### The biaxial strain in the (0001) plane at which Li2ZrWO6 (R3) reaches a target effective hole mass

The question here is which biaxial strain in the (0001) plane sets the effective hole mass of Li2ZrWO6 (R3) to 2.07 mₑ, within 0.02 mₑ, and we answer it with PBE calculations in SIESTA 5.4.2. The available settings are -4.5, -3, -1.5 and 0 %, and no others.

The search begins at 0 %, where the result is 2.23 mₑ.

A first result above the target at the outermost setting leaves only one direction open. The search therefore turns to -1.5 % and finds 2.08 mₑ. This is close enough to the target of 2.07 mₑ, which ends the search after two runs.